We want to find the pressure at which SiGe (zinc blende) has a mean nearest-neighbour distance of 2.365 Å, allowing a tolerance of 0.002 Å. The calculations use LDA in CP2K. The available settings for this search are 0, 1, 2, 3 and 4 GPa, so the answer has to be taken from these alone.

The first run, at 4 GPa, gives 2.340 Å. With the value too low, the choice of the next setting follows from the fact that pressure usually brings the atoms closer together. Accordingly, 3 GPa is tried next, and it yields 2.348 Å. A straight line through the last two runs reaches the target at about 0.9 GPa. The nearest available setting is 1 GPa, which gives 2.365 Å. The search is therefore complete after three runs.